Calculations with r2SCAN in VASP are used to search 12 films that contain sulfur for an electron affinity of 1.716 eV, within 0.100 eV. One candidate is calculated at a time. The table below lists the band gap of each candidate, as known from earlier calculations.

\begin{tabular}{lrrr}
\hline
candidate & crystal structure & film & band gap (eV) \\
\hline
ScTlS2(11-20) & P6\_3/mmc & 5.6 Å & 1.614 \\
ZnHg2TeS2(100) & Imm2 & 8.6 Å & 1.490 \\
MgCd5SeS5(10-10) & P31m & 18.6 Å & 2.104 \\
OsS2(001) & Pa-3 & 11.2 Å & 0.692 \\
InAgS2(010) & Pna2\_1 & 12.3 Å & 1.451 \\
RhSbS(001) & P2\_13 & 12.0 Å & 0.405 \\
ZnAsS(010) & Pnma & 7.4 Å & 0.479 \\
BaLi2GeS4(100) & I-42m & 10.0 Å & 2.711 \\
Li2S(110) & antifluorite & 22.1 Å & 3.950 \\
Cd4Te2SeS(11-20) & R3m & 8.8 Å & 1.771 \\
Ba2S3(110) & I4\_1md & 6.2 Å & 2.047 \\
BeS(110) & zinc blende & 15.5 Å & 3.287 \\
\hline
\end{tabular}

Earlier results for films that contain sulfur show that those with a larger band gap mostly have a smaller electron affinity. This guides the choice of the next candidate.

For RhSbS(001), the first candidate, the calculated electron affinity is 4.618 eV. To lower the result, the next crystal has a larger band gap: Li2S(110), at 3.950 eV. Its calculation gives 1.744 eV. This is the crystal that was sought, and the search ends.